### Finding the biaxial strain in the (100) plane at which Zn2TeSe (P-4m2) reaches a given density

In this exercise we look for the biaxial strain in the (100) plane at which Zn2TeSe (P-4m2) has a density of 5.586 g/cm³, within 0.005 g/cm³. The calculations are done with PBEsol in Quantum ESPRESSO 7.5. The setting cannot be varied freely here, because results can be obtained at -0.5, 0, +0.5 and +1 % and at no other values.

At -0.5 %, the starting point, the result is 5.622 g/cm³. At this stage the value is too high. It is known that stretching a crystal usually lowers its density, and so the setting 0 % should bring the value closer to the target. The run gives 5.587 g/cm³. The result lies within the tolerance, and the search for 5.586 g/cm³ is complete after two runs.